**Films with (11-20) faces that contain aluminium: search for a given work function**

We searched 14 films with (11-20) faces that contain aluminium for one with a work function of 3.85 eV (within 0.04 eV). Candidates were calculated one after another with PBE in VASP 6.6.1.

The mean nearest-neighbour distance of each candidate was already known from earlier calculations and is listed below.

```
candidate         crystal structure                    film  mean nearest-neighbour distance (Å)
GaAlN2(11-20)                  R-3m                   4.4 Å                                 2.03
AlNiCu(11-20)                  P3m1                   4.0 Å                                 2.43
AlCuAg(11-20)                   R3m                   7.2 Å                                 2.55
Al3NiCu(11-20)                 P3m1                   6.2 Å                                 2.44
AlCoAg(11-20)                  P3m1                   5.6 Å                                 2.45
AlAg(11-20)                       –  9 Å, Al at the surface                                 2.71
EuAl2Si2(11-20)               P-3m1                   6.3 Å                                 2.60
AlB2SbP2(11-20)                P3m1                   5.4 Å                                 2.03
SrAlCdSi2(11-20)               P3m1                   8.6 Å                                 2.67
TiAl(11-20)                 WC type                  10.1 Å                                 2.75
Al2Ag3Sn(11-20)                   –  9 Å, Sn at the surface                                 2.76
LaAl2Ge2(11-20)               P-3m1                   6.5 Å                                 2.66
Sc2Al(11-20)               P6_3/mmc                   7.3 Å                                 2.91
Al2CuAg(11-20)                  R3m                   8.6 Å                                 2.58
```

We used a trend from earlier results for films with (11-20) faces that contain aluminium: those with a larger mean nearest-neighbour distance mostly have a smaller work function. The first candidate was LaAl2Ge2(11-20), and its work function came out as 3.62 eV. The value was below the target. We moved to a smaller mean nearest-neighbour distance and took AlCoAg(11-20) (2.45 Å), which gave 4.16 eV. The last two results, on a straight line, pointed to a mean nearest-neighbour distance of about 2.57 Å. Among those left, Al2CuAg(11-20) (2.58 Å) was nearest. Its result was 4.07 eV. This was too high, so a crystal with a larger mean nearest-neighbour distance came next: EuAl2Si2(11-20), whose mean nearest-neighbour distance is 2.60 Å. It gave 3.90 eV. After four runs, the search was stopped. The earlier results and the search rule pointed to a mean nearest-neighbour distance between 2.60 Å and 2.66 Å for a target of 3.85 eV. No untried candidate lay in that interval, and the nearest value found was 3.90 eV, for EuAl2Si2(11-20).